Here we search for the biaxial strain in the (0001) plane that gives TaNbSeS3 (P3m1) a volume per atom of 19.17 Å³, to within 0.04 Å³. The calculations are done with PBE+D3(BJ), using VASP. Before we look for an answer, keep in mind that calculations can only be run at a fixed set of settings, namely -0.8, 0, +0.8 and +1.6 %.

The first run, at +1.6 %, gives 19.95 Å³. The value so far is too high. We know that stretching a crystal usually gives it more volume, so the next setting should lie on the side this points to. We try 0 %, which gives 19.45 Å³.

A linear estimate from the last two runs puts the target at about -0.90 %. The nearest setting we can use is -0.8 %, which gives 19.20 Å³. Because this is within the tolerance, the search is finished after three runs.